**Screening crystals that contain strontium by formation energy**

Among 12 crystals that contain strontium, I looked for one with a formation energy of -2.91 eV/atom, within 0.10 eV/atom, calculating the formation energy with PBEsol in the unnamed plane-wave code for one candidate at a time. The following table gives the volume per atom of the candidates, taken from earlier calculations.

| candidate | structure | volume per atom (Å³) |
|---|---|---|
| SrLa | Cmmm | 41.346 |
| Sr3LiAsO6 | R-3c | 12.855 |
| Sr2TiSnO6 | Pmm2 | 12.644 |
| Sr4Al3GaGe4 | P-6m2 | 24.601 |
| BaSrCa2Nb2O9 | P-3m1 | 15.451 |
| BaSrHfTiO6 | Pmmm | 13.117 |
| SrZn2O3 | Immm | 12.182 |
| Sr3ZrRuSnO9 | P3m1 | 13.106 |
| BaSrPCl | P4/mmm | 30.279 |
| Sr2AgPt | R3m | 33.722 |
| Sr2ScNbO6 | Pmm2 | 13.200 |
| Sr2CaGa3Ge3H3 | R3 | 18.034 |

For crystals that contain strontium, earlier results indicate that the formation energy is mostly higher where the volume per atom is larger. The choice of candidates followed this.

1. I began with BaSrHfTiO6, whose formation energy came out as -3.31 eV/atom.
2. Since this falls short of the target, I turned to a crystal with a larger volume per atom, namely BaSrCa2Nb2O9 (15.451 Å³), and obtained -2.90 eV/atom.

This is the crystal sought. The search took two runs in total.